One at a time, 12 crystals that contain cadmium are examined with PBE+D3(BJ) in GPAW 26.7.0 to find a crystal whose minimum direct gap comes to 1.13 eV, within 0.04 eV. All structures entered the calculations already relaxed, the relaxation having been done with PBE.

For each candidate, the mean atomic mass is available in advance, as shown here.

| candidate | structure | mean atomic mass (u) |
|---|---|---|
| Cd4SiGeSn2O12 | R-3 | 49.0 |
| CdP2 | Pna2_1 | 58.1 |
| CdZnS2 | P3m1 | 60.5 |
| ZnCdSeS | Cm | 72.2 |
| CdSb2 | Pna2_1 | 118.6 |
| MgZnCdS3 | P3m1 | 49.7 |
| MgZn2CdSe4 | P-42m | 72.9 |
| MgCd7Te5Se3 | Cm | 105.4 |
| Zn2CdHgS4 | P3m1 | 71.5 |
| Zn2CdHgTe4 | P-42m | 119.3 |
| Lu2CdS4 | spinel | 84.4 |
| CdTe | wurtzite | 120.0 |

The choice of candidates is guided by a trend seen in earlier results for crystals that contain cadmium, in which a higher mean atomic mass is mostly accompanied by a smaller minimum direct gap.

1. The first candidate is MgZnCdS3, whose minimum direct gap comes out as 1.69 eV.
2. Since the value is too high, the next candidate should have a higher mean atomic mass. Lu2CdS4, with 84.4 u, gives 1.12 eV.

The search is complete: Lu2CdS4 gives 1.12 eV, close enough to 1.13 eV. In total, two runs were needed.